## Which of the films with (0001) faces comes closest to the wanted work function

We want to find, among 12 films with (0001) faces, one whose work function is 5.00 eV to within 0.06 eV. Each candidate is calculated in turn with LDA in Quantum ESPRESSO. From previous calculations we already know the mean nearest-neighbour distance of each candidate. These values are listed here.

| candidate | crystal structure | film | mean nearest-neighbour distance (Å) |
|---|---|---|---|
| LaY(0001) | – | 12 Å, Y at the surface | 3.382 |
| Te(0001) | P3_121 | 9.9 Å | 2.818 |
| AlCoW(0001) | P3_112 | 6.4 Å | 2.428 |
| MnW3(0001) | R-3m | 3.6 Å | 2.335 |
| La(0001) | – | 9 Å, La at the surface | 3.508 |
| LiHg3(0001) | P6_3/mmc | 7.1 Å | 3.000 |
| Ru3Mo(0001) | P6_3/mmc | 10.7 Å | 2.568 |
| Mo2P2O(0001) | R-3m | 18.6 Å | 2.048 |
| Ru(0001) | hcp | 4.3 Å | 2.496 |
| Ti2O3(0001) | R-3c | 11.5 Å | 1.926 |
| Ti(0001) | hcp | 20.4 Å | 2.747 |
| LaY2(0001) | – | 9 Å, Y at the surface | 3.444 |

Since earlier results for films with (0001) faces show that those with a larger mean nearest-neighbour distance mostly have a smaller work function, we let the mean nearest-neighbour distance guide which candidate comes next.

The first candidate is MnW3(0001), and its work function comes out as 4.60 eV. Because the result is too low, we choose Mo2P2O(0001) next, whose mean nearest-neighbour distance of 2.048 Å is smaller. Its value is 5.02 eV. That matches the target of 5.00 eV closely enough, and this crystal is the one the search was after.